Search over number of layers for Ga2TeSe (R3m), target band gap 0.62 eV within 0.05 eV, using PBEsol+D3 in SIESTA. Structures were relaxed beforehand with PBE+D3(BJ). The settings are limited to 1, 2, 3 and 4 layers.

Start at 4 layers, giving 0.32 eV. Value too low at the extreme setting of the first run. That leaves settings on one side only. Next: 3 layers, giving 0.59 eV. This is within tolerance, and the search ends after two runs.